## Finding the strain along [11-20] under uniaxial stress at which AlInP2 (R3m) reaches a target density

We look for the strain along [11-20] under uniaxial stress that brings the density of AlInP2 (R3m) to 3.657 g/cm³ (tolerance 0.004 g/cm³), using r2SCAN+rVV10 in the unnamed plane-wave code. Runs are possible only at -2.4, -1.2, 0, +1.2 and +2.4 %.

A run at 0 % opens the search with 3.697 g/cm³. Because stretching a crystal usually lowers its density, a value that is too high calls for a step toward +1.2 %. That run yields 3.677 g/cm³. A straight line through the last two results puts the target at roughly +2.4 %. At +2.4 %, the nearest setting available, the value is 3.658 g/cm³. That is within the tolerance. The search ends after three runs.